### Locating a crystal with a specified volume per atom among crystals that contain tellurium

Target: a volume per atom of 25.1 Å³, within 0.3 Å³, among 16 crystals that contain tellurium. Candidates are calculated sequentially with r2SCAN in GPAW 26.7.0. The candidates, with their known values of mean atomic mass, are as follows.

```
candidate           mean atomic mass (u)
ScGeSbTe4 (Cmme)                   107.1
HgPbTeSe (Pmm2)                    153.6
MgSnPbTe3 (P3m1)                   122.2
Zn6Te4SeS (C222)                    84.5
AlTlTe2 (I4/mcm)                   121.6
Sn2PbTe2Se (P3m1)                  129.8
GaAgHg2Te4 (I-42m)                 136.1
Zn5HgTe3S3 (P3m1)                   83.9
MgIn4CdTe8 (F-43m)                 115.5
ZnCdCu4Ge2Te8 (C2)                  99.9
Mg4TeS3 (Amm2)                      40.1
Li2HgSiTeSe3 (P1)                   75.9
ZnCd2HgTe4 (P3m1)                  125.1
Cu2TeS (I-42d)                      71.7
GaSnTe2 (P4/mmm)                   110.9
Cd8Te5Se3 (Pm)                     110.9
```

Earlier results for crystals that contain tellurium show that those with a higher mean atomic mass mostly have a larger volume per atom, and this guides the choice of the next candidate.

We begin with MgIn4CdTe8, which gives 33.1 Å³.

As the value exceeds the target, a crystal with a lower mean atomic mass is chosen next. This is Cu2TeS, at 71.7 u, and the result is 20.8 Å³.

The last two results, joined by a straight line, indicate a mean atomic mass of around 87.0 u. The closest candidate still available is Zn6Te4SeS (84.5 u). Its result is 25.7 Å³.

Linear estimate for the mean atomic mass at the target: about 82.9 u. Nearest remaining candidate: Zn5HgTe3S3, at 83.9 u, giving 25.0 Å³.

As this falls within the tolerance, the search ends with this crystal after four runs.